Picking a crystal from crystals that contain indium by its Young's modulus

In this example we had 14 crystals that contain indium and wanted to find one with a Young's modulus of 127.33 GPa, within 5.00 GPa. We calculated the Young's modulus with AM05 in SIESTA, one candidate at a time.

Earlier calculations had given us the mean nearest-neighbour distance for each candidate. The table below lists them.

```
candidate     structure  mean nearest-neighbour distance (Å)
InAg3        Cu3Au type                                2.948
In4Sb3P           P-43m                                2.706
InAs        zinc blende                                2.659
ZnIn2O4          spinel                                2.079
InCuO2             R-3m                                1.926
AlInO3              R3m                                1.949
InSb        zinc blende                                2.844
Sc2GaInO6           R-3                                2.046
Rb2GaInSe4        I-42m                                2.738
InN            wurtzite                                2.172
ScIn2Cu3O6         C2/m                                1.917
AlGaIn2Sb4        P-42m                                2.727
InP            wurtzite                                2.562
GaIn3P4           P-43m                                2.460
```

We used a trend seen in earlier results for crystals that contain indium: those with a larger mean nearest-neighbour distance mostly had a lower Young's modulus. This guided which candidate we picked.

Our first calculation was for GaIn3P4, which gave 91.60 GPa. Since the value was too low, the next candidate needed a smaller mean nearest-neighbour distance. We took InN (2.172 Å), which gave 129.37 GPa. This crystal met the target of 127.33 GPa within the tolerance, so we stopped.